This entry tracks the search for the biaxial strain in the (0001) plane that brings the maximum zone-centre phonon frequency without LO shift of AlInAsP (R3m) to 366.18 cm⁻¹, within 3.00 cm⁻¹, using GFN1-xTB calculations in tblite. We only have calculations at -2, -1, 0, +1 and +2 %, so those are the settings to choose from.

The first run, at +2 %, gives 348.53 cm⁻¹.
At the end of the range, the first run gave a value that is too low. That leaves settings on one side only. Next is +1 %, which gives 367.03 cm⁻¹.
It is within the tolerance, so the search is done after two runs.